## Search among crystals of three elements for a chosen transverse speed of sound

Among 10 crystals of three elements, one is sought whose transverse speed of sound lies within 0.100 km/s of 5.159 km/s. Candidates are calculated one after the other, using PBE in VASP. Known values of mean atomic mass for the candidates:

```
candidate         structure  mean atomic mass (u)
ZnGa2Se4                I-4                 74.39
Cd3PbSe4              Pm-3m                107.54
LuSc2N3                Immm                 51.15
KNa3Cl4               Pm-3m                 31.23
BaNbO3     cubic perovskite                 55.65
CaTiO3     cubic perovskite                 27.19
TaCo2Ru              P4/mmm                 99.97
InAlSb2                 R3m                 96.33
LiAgH2               Pmn2_1                 29.21
Al3BiO6                  R3                 38.59
```

Among crystals of three elements, those with a higher mean atomic mass mostly have a lower transverse speed of sound. The search uses this as a guide.

The first candidate is LiAgH2. Its transverse speed of sound comes out at 2.209 km/s. The result is below the target. The next candidate should have a lower mean atomic mass. CaTiO3, at 27.19 u, gives 5.193 km/s. The search ends with this crystal, after two runs. Its result is within the tolerance.